## Finding the biaxial strain in the (11-20) plane that gives Al2PN (P3m1) the wanted mean nearest-neighbour distance

The question is at which biaxial strain in the (11-20) plane the mean nearest-neighbour distance of Al2PN (P3m1) reaches 2.0125 Å, within 0.0020 Å. We answer it with PBE calculations in VASP 6.6.1. The set of possible runs is limited to -2, -1, 0, +1 and +2 %.

Starting at 0 %, the result is 2.0369 Å. The value so far is too high. We know that stretching a crystal usually moves its atoms apart, so the next setting should lie on the side that corrects this. That points to -2 %, which gives 2.0116 Å. That is within the tolerance, so the search ends here, after two runs. For exactly 2.0125 Å, interpolation between the runs gives a setting of about -1.93 %.